# Dependence of the minimum direct gap of InAuCl4 (C2/m) on the pressure

The aim is to find the pressure at which the minimum direct gap of InAuCl4 (C2/m) reaches 1.04 eV, within 0.01 eV. Calculations with PBE+D3(BJ) in GPAW are used to answer this. Calculations are available only at the settings 0, 0.5, 1 and 2 GPa.

The first run, at 0 GPa, gives 0.97 eV.

The result of the first run, made at an end of the range, is too low. Only settings on one side are left, and 0.5 GPa comes next, giving 1.00 eV.

From the last two runs, a linear estimate puts the target at roughly 1.17 GPa. At 1 GPa, the nearest setting available, the result is 1.04 eV.

This meets the target of 1.04 eV within the tolerance, and the search concludes after three runs.